A target band gap among crystals that contain silicon

Here there are 10 crystals that contain silicon, and the goal is the one whose band gap comes to 2.25 eV, within 0.09 eV. Each candidate is calculated separately with r2SCAN, using the unnamed code. Before any of this, the structures had been relaxed with a different method, PBE. For every candidate the mean atomic mass is already known, and here it is:

| candidate | structure | mean atomic mass (u) |
|---|---|---|
| ZrSi2N4 | Cc | 29.06 |
| SiGe | Amm2 | 50.36 |
| SiGe | R-3m | 50.36 |
| Zr2HfSiO8 | Amm2 | 43.08 |
| In4SiGe3O14 | R-3m | 42.24 |
| Co3PtSi3Ge | Pm | 66.10 |
| PdPtSiGe | P2_1/m | 100.55 |
| Co3NiSiGe | Pm | 56.03 |
| SiC | R3m | 20.05 |
| Ti2SiGe | P2/m | 49.11 |

For crystals that contain silicon, earlier results show that the mean atomic mass and the band gap mostly move in opposite directions, with a higher mean atomic mass going along with a smaller band gap, and that guides the search. The first calculation is for Ti2SiGe, and the result is 0.00 eV. We're below the target, so we pick SiC, whose mean atomic mass of 20.05 u is lower. That gives 2.21 eV. SiC comes out at 2.21 eV, which meets the target, and the search ends after two runs.